Problem: which of 15 crystals of space group P-6m2 that contain silver has a volume per atom of 16.892 Å³, within 0.500 Å³? The volume per atom is calculated with PBE in GPAW 26.7.0, one candidate at a time.

The table gives the known mean atomic mass of the candidates:

| candidate | mean atomic mass (u) |
|---|---|
| Sr2AgAuBi2 | 149.7 |
| Mg2In3Ag3 | 89.6 |
| AgSn2Bi2Sb | 147.5 |
| ZnAgSi | 67.1 |
| In2Cu2AgAu | 110.3 |
| Al2CuAgO4 | 36.2 |
| Sr2AgAuP2 | 90.3 |
| In2AgSn2Sb | 116.1 |
| Sr2AgAuSb2 | 120.6 |
| TiAl2Ag | 52.4 |
| CoAg3 | 95.6 |
| Sr2AgAuAs2 | 105.0 |
| Al6CoAg | 41.1 |
| Ag6SeC | 92.3 |
| Al2CuAg | 56.3 |

Since earlier results for crystals of space group P-6m2 that contain silver mostly pair a higher mean atomic mass with a larger volume per atom, this trend directs the search. For AgSn2Bi2Sb, the first candidate, the calculation gives 27.785 Å³. Since the value is too high, the search moves to a lower mean atomic mass. The choice is Sr2AgAuP2 (90.3 u), which gives 23.773 Å³. Too high. Next is TiAl2Ag, chosen for its lower mean atomic mass of 52.4 u, and it gives 16.634 Å³. Match found. The search is complete after three runs.